Here the question is which of 16 films that contain lithium reaches a band gap of 3.22 eV within 0.30 eV, answered by calculating one candidate at a time with r2SCAN in the unnamed plane-wave code. The mean nearest-neighbour distance of each candidate, known from earlier calculations, is listed in the following table.

```
candidate           crystal structure                     film  mean nearest-neighbour distance (Å)
LiAg(110)                   CsCl type                    8.9 Å                                 2.71
LiZnP(110)                          –  14 Å, Li at the surface                                 2.44
Na2LiRh3O6(010)                  C2/m                   14.1 Å                                 2.08
LiBr(001)                   rock salt                    8.3 Å                                 2.67
Li2Ga4PtRh(10-10)                R-3m                    5.0 Å                                 2.54
Li3AlGa2Se3S3(010)                 Cm                   16.5 Å                                 2.41
NaLi2Sc3N3Cl3(010)                 Cm                   15.0 Å                                 2.20
Li2NbBiO6(11-20)                  R-3                    7.8 Å                                 1.93
LiAlO2(11-20)                    R-3m                    8.4 Å                                 1.87
Li2PtSb(110)                    F-43m                   18.0 Å                                 2.65
Li2ClF(11-20)                    P3m1                   10.7 Å                                 1.94
LiNbO2(11-20)                P6_3/mmc                    5.7 Å                                 1.97
Li2SO4(001)                    P2_1/c                    7.9 Å                                 1.60
LiCuS(11-20)                 P6_3/mmc                    3.9 Å                                 2.19
Li2O(311)                antifluorite                    9.7 Å                                 1.85
CaLi2(10-10)                 P6_3/mmc                   15.9 Å                                 3.24
```

Earlier results for films that contain lithium show that those with a larger mean nearest-neighbour distance mostly have a smaller band gap. This trend guided the choice of candidates.

Calculation starts with LiAg(110), which gives 0.00 eV.

Since the value is below the target, the next choice is LiCuS(11-20), whose mean nearest-neighbour distance is smaller at 2.19 Å. The result is 2.72 eV.

A straight line through the last two results puts the target at a mean nearest-neighbour distance of about 2.09 Å. Of the remaining candidates, Na2LiRh3O6(010) comes nearest (2.08 Å) and gives 0.18 eV.

This step, to Na2LiRh3O6(010), took the result away from the target despite the rule of thumb, and the mean nearest-neighbour distance is therefore not all that matters. Since the value falls short, a candidate with a smaller mean nearest-neighbour distance comes next. That is Li2SO4(001) (1.60 Å), which gives 6.55 eV.

A linear estimate from the last two results places the target near a mean nearest-neighbour distance of 1.85 Å, so Li2O(311), at 1.85 Å the closest among those left, is calculated next. It yields 3.04 eV.

Hence this crystal is the one being looked for, and no further candidates need to be examined.